Out of 14 crystals that contain palladium we seek one whose maximum atomic spin moment is 0.82 μB to within 0.10 μB, computing the maximum atomic spin moment for one candidate at a time with PBE in FLEUR MaX-R8.1. For each candidate, the table lists the density of states near the Fermi level obtained in earlier calculations.

| candidate | structure | DOS within 0.2 eV of the Fermi level (states/eV per atom) |
|---|---|---|
| NiPd | C2/m | 1.55 |
| CoPd | WC type | 1.06 |
| FePdB2 | Amm2 | 0.39 |
| Co2NiPd | Pmm2 | 1.04 |
| CoNi2Pd | P4/mmm | 1.17 |
| VPd3 | Cu3Au type | 1.22 |
| MnCoNi3Pd3 | P-4m2 | 1.08 |
| MnFeCo3Pd3 | P4mm | 0.94 |
| Fe2Co7Pd | P3m1 | 1.04 |
| FeNiPdPt | Cmmm | 1.02 |
| FePd3 | Fm-3m | 0.67 |
| Ni3Pd | Pmmn | 2.04 |
| FeCoPd2 | I-4m2 | 1.05 |
| Co3Pd | R-3m | 1.15 |

Earlier results for crystals that contain palladium show that those with a higher density of states near the Fermi level mostly have a smaller maximum atomic spin moment. This guides the choice of the next candidate.

Starting with CoPd, the calculated maximum atomic spin moment is 2.01 μB. Since the value is too high, the next crystal should have a higher density of states near the Fermi level. The choice is NiPd, at 1.55 states/eV per atom, and it yields 0.84 μB. The deviation is within the tolerance. The crystal sought has therefore been found after two runs.